The task: find the biaxial strain in the (010) plane at which Ti3GeO8 (Cmmm) has an in-plane stress of 5.96 GPa, give or take 1.00 GPa. Each trial is a MACE-MPA-0 calculation run in MACE. Only the settings -2.4, -1.2, +1.2 and +2.4 % are open to us, so we work with these.

The first run, at -1.2 %, gives -6.99 GPa. The value so far is too low. Since more stretching needs more tensile stress, the next setting should be +2.4 %. It gives 11.76 GPa. From the last two results, a straight line suggests about +1.3 %. So we try +1.2 %, the nearest available setting. The result is 6.23 GPa. This is within the tolerance, so the search ends here.